The question is which of 12 crystals of space group Imm2 has a maximum zone-centre phonon frequency without LO shift of 801 cm⁻¹, within 20 cm⁻¹. I calculate the maximum zone-centre phonon frequency without LO shift with PBEsol in VASP 6.6.1, one candidate at a time.

I collected the volume per atom of the candidates from earlier calculations in the following table.

```
candidate  volume per atom (Å³)
B5SbAs2P2                13.553
Zn5Te2Se3                24.515
Zn2BeSeS2                18.370
BaCaTi2O6                12.248
Ga5As3P2                 21.586
Al2GaSb2P                25.872
BaSrBi                   40.734
Li2SnTe3                 31.590
Nb2AsP                   16.332
InB2Sb2As                20.748
GaIn4As4P                26.486
Ga3SbAsP                 23.593
```

Earlier results for crystals of space group Imm2 show that those with a larger volume per atom mostly have a lower maximum zone-centre phonon frequency without LO shift. This relation guides the choice among the candidates.

I began with Ga3SbAsP. Its maximum zone-centre phonon frequency without LO shift comes out as 331 cm⁻¹.

Since the result is below the target, I picked a crystal with a smaller volume per atom: BaCaTi2O6, at 12.248 Å³. It gives 800 cm⁻¹.

This crystal meets the criterion, so I stopped after two runs.